The search covers 9 films that contain calcium and looks for an electron affinity of 4.186 eV ± 0.060 eV. Each candidate gets its own PBEsol calculation in VASP.

Each candidate already has a calculated band gap. The values are these:

```
candidate        crystal structure                    film  band gap (eV)
CaCd2C3N6(010)                C2/m                   5.3 Å            2.5
SrCa3O4(11-20)                R-3m                   8.6 Å            2.0
CaSe(001)                rock salt                   8.8 Å            2.1
CaZn2P2(10-11)               P-3m1                   9.2 Å            0.9
CaAgSb(010)                   Pnma                   9.1 Å            0.4
CaI2(001)                     Pnnm                   6.8 Å            3.4
CaPbTeSe(11-20)                  –  9 Å, Se at the surface            1.5
CaCd2As2(11-20)              P-3m1                   6.6 Å            0.2
CaMgTe2(11-20)                P3m1                  11.8 Å            2.4
```

Among films that contain calcium, earlier results show that a larger band gap mostly goes with a smaller electron affinity. This guides the choice.

The first candidate is CaAgSb(010), with an electron affinity of 3.340 eV.

The result stays under the target. The next candidate, CaCd2As2(11-20), has a smaller band gap (0.2 eV) and gives 4.173 eV.

That is within the tolerance, so this crystal is the one sought. The search stops here.